Among 10 crystals that contain potassium, which one has a maximum zone-centre phonon frequency without LO shift of 907.34 cm⁻¹, to within 30.00 cm⁻¹? Each candidate is calculated in turn with PBEsol, using VASP 6.6.1.

Earlier calculations give the volume per atom of each candidate, as listed in the table below.

| candidate | structure | volume per atom (Å³) |
|---|---|---|
| K3Cu3Sb2 | R-3m | 27.15 |
| KAlC2O6 | R-3 | 11.41 |
| KIrS2 | P-3m1 | 19.98 |
| KAg2Cl3 | Immm | 23.01 |
| K2ZnH4 | I4/mmm | 13.99 |
| KLiSnN2 | P-4m2 | 17.00 |
| KLiNb2O6 | R3 | 12.39 |
| K2TaPO6 | Fm-3m | 10.49 |
| KLiTa2O6 | C2 | 13.77 |
| K2S3 | Cmc2_1 | 26.16 |

To guide the choice, we rely on earlier results for crystals that contain potassium: where the volume per atom is larger, the maximum zone-centre phonon frequency without LO shift is mostly lower.

First, KLiSnN2 is calculated, giving a maximum zone-centre phonon frequency without LO shift of 554.41 cm⁻¹.

The result is below the target, so we move to a crystal with a smaller volume per atom. We choose KLiNb2O6 (12.39 Å³), which gives 904.49 cm⁻¹.

As this falls within the tolerance, the search ends with this crystal, after two runs in total.